Dependence of the volume per atom of HfTi3O8 (C222) on the share of Ti replaced by Zr

I looked for the share of Ti replaced by Zr at which the volume per atom of HfTi3O8 (C222) reaches 14.0 Å³, within 0.1 Å³, by calculating it with MACE-MPA-0 in MACE. Only 0, 33.3, 66.7 and 100 % can be used as settings.

At 33.3 %, the first calculation yields 13.2 Å³. The result falls short of the target, but from one run I cannot tell whether to increase or decrease the setting. A second run at 66.7 % gives 14.0 Å³. This is within the tolerance of the target, so I stopped the search here.